This search asks which of 15 crystals of space group R3 has a density of 6.1 g/cm³ to within 0.1 g/cm³. Candidates are calculated one by one with CHGNet 0.3.0, using the chgnet package. For guidance, the table below gives the known mean atomic mass of each candidate.

| candidate | mean atomic mass (u) |
|---|---|
| GaIn3O6 | 51.02 |
| LaScFeBiO6 | 54.47 |
| TiAl2BiO6 | 40.68 |
| MnFe2BiO6 | 47.16 |
| Ti2CoNiO6 | 30.94 |
| Na2TaNbO6 | 41.58 |
| Li2NbVO6 | 25.37 |
| Na2TiWO6 | 37.37 |
| Li2MoSnO6 | 32.45 |
| TiFe3O6 | 31.14 |
| Ti2MnSnO6 | 36.54 |
| Mn2BiAsO6 | 48.98 |
| LaScRuBiO6 | 58.99 |
| MgTi2NiO6 | 27.47 |
| ScAlGa2O6 | 30.74 |

Earlier results for crystals of space group R3 show that those with a higher mean atomic mass mostly have a higher density. This guides the choice of candidates.

Our first choice is Li2NbVO6, with a result of 4.0 g/cm³. Since the value is too low, we move to Mn2BiAsO6, which has a higher mean atomic mass (48.98 u). The result is 6.1 g/cm³. This crystal is the one we were looking for.